The aim is to find the pressure at which the mean nearest-neighbour distance of SiGe (P3m1) reaches 2.3834 Å, within 0.0030 Å. Calculations with PBEsol in the unnamed plane-wave code are used to answer this. Calculations are available only at the settings 0, 1.5, 3, 4.5 and 6 GPa.

The search begins at 3 GPa, where the result is 2.3693 Å. It is established that pressure usually brings the atoms closer together. Since the value so far is too low, the search moved to 0 GPa, where the calculation gave 2.3963 Å.

A linear estimate from the last two results places the target near 1.4 GPa. The closest setting that can be used is 1.5 GPa, and it yields 2.3823 Å. That result is within the tolerance, and the search is complete after three runs.

All of the runs described so far are collected in the following table in the order in which they were made.

```
pressure (GPa),mean nearest-neighbour distance (Å)
3,2.3693
0,2.3963
1.5,2.3823
```